Target: a uniaxial stress of -0.350 GPa for Sn (diamond), with a tolerance of 0.060 GPa. We vary the strain along [001] under uniaxial stress and calculate each case with PBE+D3(BJ) in CP2K. Any run has to use one of -1.6, -0.8, +0.8 and +1.6 %. Settings in between are not available.

Starting from +1.6 %, we obtain 0.617 GPa.

The current value is too high, and more stretching needs more tensile stress. So the next run uses +0.8 %. The result is 0.309 GPa.

A linear estimate through the last two runs points to about -0.91 %. We run the nearest setting, -0.8 %, and obtain -0.308 GPa.

This is close enough to -0.350 GPa, within the tolerance. The search ends after three runs.